The task is to find the pressure at which Nb2Ag2Se3O3 (R3) has a mean nearest-neighbour distance of 2.240 Å. A deviation of 0.008 Å is allowed. Each run is a calculation with SevenNet-l3i5, done in SevenNet. Calculations are available only at 0, 4, 8 and 16 GPa.

Start with 0 GPa. The calculation returns 2.261 Å. The value so far is too high. We know that pressure usually brings the atoms closer together. So the next setting is 4 GPa, on the side this points to. It gives 2.260 Å. The direction was right. The step was too small. A run at 16 GPa gives 2.215 Å. By a linear estimate, the target is reached at about 9.3 GPa. We take 8 GPa, the nearest setting. The run gives 2.254 Å. The search ends without a match. The results for 8 GPa and 16 GPa lie on either side of 2.240 Å. Both miss the tolerance. We report 8 GPa, which comes closest with 2.254 Å. Drawing a straight line between the two results gives about 10.9 GPa for the target.